### Screening films that contain sulfur for one particular electron affinity

Which of 11 films that contain sulfur has an electron affinity of 3.893 eV, within 0.070 eV? The electron affinity is calculated with PBE+D3(BJ) in VASP, one candidate at a time. The crystal structures were relaxed beforehand with PBEsol.

For each candidate, the band gap comes from earlier calculations. They are listed below.

| candidate | crystal structure | film | band gap (eV) |
|---|---|---|---|
| MgZn2CdS4(11-20) | P3m1 | 9.8 Å | 2.480 |
| Rb2S3(100) | Cmc2_1 | 7.4 Å | 1.729 |
| Zn3Cd2S5(11-20) | R3m | 5.9 Å | 2.319 |
| Sn2SeS3(110) | Imm2 | 5.2 Å | 1.097 |
| CdPbS2(10-10) | R-3m | 5.8 Å | 1.128 |
| LiCuS2(100) | Pnnm | 11.7 Å | 0.646 |
| Bi2SO2(100) | I4/mmm | 3.8 Å | 1.702 |
| GaCuTeS(11-20) | R3m | 7.9 Å | 0.725 |
| Cd5TeSeS3(11-20) | R3m | 8.5 Å | 1.468 |
| Na3LiS4(11-20) | P-6m2 | 10.8 Å | 1.173 |
| KHS(110) | P2_1/m | 9.5 Å | 3.237 |

The choice of candidates draws on a trend seen in films that contain sulfur. There, a larger band gap mostly goes with a smaller electron affinity. The search opens with Bi2SO2(100). Its electron affinity is 3.237 eV. The result falls short. We turn to a crystal with a smaller band gap: Na3LiS4(11-20), at 1.173 eV. Its result is 3.026 eV. Against expectation, the result for Na3LiS4(11-20) drifts away from the target. So the band gap is only part of the picture. The search carries on. With the result below the target, the search moved to LiCuS2(100), whose band gap is smaller at 0.646 eV, and obtained 5.205 eV. Following a straight line through the last two points leads to a band gap of about 0.963 eV. Among the remaining crystals, Sn2SeS3(110) is closest, at 1.097 eV. It yields 4.578 eV. This is above the target. A candidate with a larger band gap should help, and CdPbS2(10-10) has one, at 1.128 eV. Its result is 3.888 eV. That makes this crystal the answer. It took five runs to find it.